# Search among crystals that contain niobium by Young's modulus

Which of 11 crystals that contain niobium has a Young's modulus of 439 GPa, within 10 GPa? The Young's modulus is calculated for one candidate at a time with PBEsol in the unnamed plane-wave code. Known values of volume per atom, from earlier calculations, are collected in the table below for all candidates.

<table>
<tr><th>candidate</th><th>structure</th><th>volume per atom (Å³)</th></tr>
<tr><td>Nb5CN4</td><td>I4/m</td><td>10.63</td></tr>
<tr><td>SrNb2PbO6</td><td>Fm-3m</td><td>13.08</td></tr>
<tr><td>NbMoN2</td><td>Pmm2</td><td>10.26</td></tr>
<tr><td>NbVRuC</td><td>P-6m2</td><td>12.33</td></tr>
<tr><td>Ta2NbAl12W</td><td>Pmmm</td><td>15.41</td></tr>
<tr><td>NbVCO</td><td>P3m1</td><td>9.86</td></tr>
<tr><td>Ti3NbN4</td><td>Pm-3m</td><td>9.64</td></tr>
<tr><td>Nb3CN2</td><td>I4/mmm</td><td>10.69</td></tr>
<tr><td>NbGaCo2</td><td>P4/mmm</td><td>12.52</td></tr>
<tr><td>Ta3NbGa4O16</td><td>I-42m</td><td>12.18</td></tr>
<tr><td>TaNbV2O10</td><td>Pm</td><td>12.92</td></tr>
</table>

Earlier results for crystals that contain niobium show that those with a larger volume per atom mostly have a lower Young's modulus. This guides the choice of candidates. First comes Ta2NbAl12W, whose Young's modulus comes out as 252 GPa. This is too low, so a crystal with a smaller volume per atom comes next: SrNb2PbO6, whose volume per atom is 13.08 Å³. It gives 161 GPa. Against the rule of thumb, SrNb2PbO6 moved the result away from the target. Clearly the volume per atom is not the only factor, and the search goes on. For Ti3NbN4, chosen for its smaller volume per atom of 9.64 Å³ after a result that was too low, the calculation gives 504 GPa. Next is NbMoN2, with a volume per atom of 10.26 Å³, closest among the remaining candidates to the estimate of 10.29 Å³ from a straight line through the last two results. It gives 524 GPa. Contrary to the rule of thumb, the result for NbMoN2 is further from the target. The volume per atom alone does not settle the matter, and the search proceeds. With the value above the target, Nb3CN2 is tried next for its larger volume per atom of 10.69 Å³. The result is 439 GPa. With this crystal found, the search is complete after five runs.